The runs below search 10 crystals of space group P4/mmm for one with a density of 6.7 g/cm³, within 0.3 g/cm³. Candidates are taken in turn, and each is calculated with optPBE-vdW in VASP. The following table lists the candidates together with their mean atomic masses, which were available beforehand.

| candidate | mean atomic mass (u) |
|---|---|
| CsZn4AsN2 | 62 |
| InAuPd2 | 131 |
| InCu2Au | 110 |
| NiIrSi4 | 61 |
| MnGa2 | 65 |
| InNi2Au | 107 |
| SrCuO2 | 46 |
| CaPbF4 | 54 |
| MnAl2 | 36 |
| SrCrO2 | 43 |

In earlier results for crystals of space group P4/mmm, a higher density mostly appears together with a higher mean atomic mass, and the search used this relation to decide which candidates to calculate.

1. The first candidate is MnAl2, which gives 3.7 g/cm³.
2. Since the value lies below the target, the search moves to a higher mean atomic mass and takes MnGa2 (65 u), which yields 6.6 g/cm³.

This crystal is the one that was looked for, and the search stopped here.